The question is at which strain along [010] under uniaxial stress the transverse strain of Li2NbBiO6 (Amm2) reaches 0.4 %, within 0.1 %. I answered it with PBEsol calculations in CP2K. The calculations can only be done at -3, -1.5, +1.5 and +3 %. Any answer has to come from that set.

Starting at -3 %, the result is 0.9 %. As the value is too high and a crystal that is stretched in one direction usually shrinks across it, the search shifts to -1.5 %. That run gave 0.4 %. This one is inside the tolerance, which ends the search.